Question: which biaxial strain in the (010) plane gives Pb4Te2SeS (Pmm2) a volume per atom of 29.4 Å³, to within 0.1 Å³? Runs with Quantum ESPRESSO at the PBEsol level settle it. No setting other than -1.6, -0.8, 0, +0.8 and +1.6 % can be run.

At 0 %, the starting value is 30.1 Å³. Because stretching a crystal usually gives it more volume, a result that is too high points to -1.6 %. That run gives 29.2 Å³. With the target between the values at -1.6 % and 0 %, a run at -0.8 % follows, giving 29.7 Å³. The target of 29.4 Å³ falls between the results for -1.6 % and -0.8 %, two adjacent settings, and neither result is within tolerance. So no setting fits. The closest is -1.6 % (29.2 Å³), and a straight line between the two meets the target at roughly -1.28 %.